Using PBEsol in CP2K 2026.2, we searched for the pressure at which the density of Sb4Te3S3 (Immm) equalled 6.14 g/cm³ within 0.04 g/cm³. Only 0, 2, 4 and 8 GPa were open to calculation, so the answer had to be chosen from among these values.

At 0 GPa, the first calculation gave 5.92 g/cm³.

At this stage the value was too low. It is known that pressure raises the density. The search therefore continued with 2 GPa, and the result was 6.16 g/cm³. The result was close enough to 6.14 g/cm³, within the tolerance, and the search stopped here.